AlN (wurtzite): the strain along [1-100] under uniaxial stress that gives the wanted mean nearest-neighbour distance

The strain along [1-100] under uniaxial stress at which the mean nearest-neighbour distance of AlN (wurtzite) reaches 1.8952 Å, within 0.0007 Å, is sought by calculations with MACE-MPA-0+D3(BJ) in MACE 0.3.16. Calculations are available for -1.2, 0, +1.2 and +2.4 % only.

The search is started at 0 %, which gives 1.8896 Å.

It is known that stretching a crystal usually moves its atoms apart. As the current value is too low, +2.4 % is run next and gives 1.8956 Å. This is within the tolerance, and the search is ended.